We look for the biaxial strain in the (0001) plane at which Na2PdC2 (P-3m1) has a mean nearest-neighbour distance of 1.976 Å, within 0.002 Å, and run PBE calculations in GPAW to find it. A run is possible at -2, -1, 0, +1 and +2 %, and at no setting in between or beyond.

The first run, at −2 %, gives 1.947 Å. The current value is too low, and stretching a crystal usually moves its atoms apart. The search therefore continues with 0 %, where it finds 1.967 Å.

A linear estimate from the last two runs puts the target near +0.9 %. We run at +1 %, the closest setting available, and obtain 1.977 Å. The target, 1.976 Å, is reached within the tolerance, and the search stops.

The following table records all runs from this section in the order they ran.

| strain (%) | mean nearest-neighbour distance (Å) |
|---|---|
| −2 | 1.947 |
| 0 | 1.967 |
| 1 | 1.977 |